# Screening crystals that contain zinc for minimum direct gap

Among 10 crystals that contain zinc, one with a minimum direct gap of 1.941 eV within 0.090 eV is sought. Candidates are calculated one after another using r2SCAN+D4 in the unnamed plane-wave code. The geometries used here come from an earlier relaxation with r2SCAN.

The mean atomic mass of each candidate is already known and is listed below.

| candidate | structure | mean atomic mass (u) |
|---|---|---|
| ZnS | P6_3mc | 49 |
| Mg4Zn3O7 | R-3m | 29 |
| MgZnSe2 | P3m1 | 62 |
| ZnS | R3m | 49 |
| ZnSe | wurtzite | 72 |
| ZnGaCuSe3 | Cm | 73 |
| MgZn2Cd3O6 | P31m | 49 |
| ZnAlGaSe4 | I-4 | 68 |
| HgZnTe2 | R3m | 130 |
| Zn2SeS | R3m | 60 |

The choice of candidates rests on a trend seen in earlier results for crystals that contain zinc, where a higher mean atomic mass mostly comes with a smaller minimum direct gap.

MgZnSe2 is taken first and gives 2.240 eV. As the result exceeds the target, the next candidate has a higher mean atomic mass. This is ZnSe, at 72 u, which gives 1.919 eV. With its result inside the tolerance, this crystal is the one sought, and no further candidates are examined.